This section determines the strain along [0001] under uniaxial stress for which the volume per atom of Si3N4 (P31c) is 10.68 Å³ within 0.01 Å³. All runs use PBE in VASP 6.6.1. Runs are available at -2.4, -1.2, 0, +1.2 and +2.4 % and at no intermediate or further settings.

The first calculation is done at −2.4 % and gives 10.53 Å³.

The result so far is too low. Since stretching a crystal usually gives it more volume, the next run used 0 %, which gave 10.68 Å³.

This is sufficiently close to the target of 10.68 Å³, so the search ends after two runs.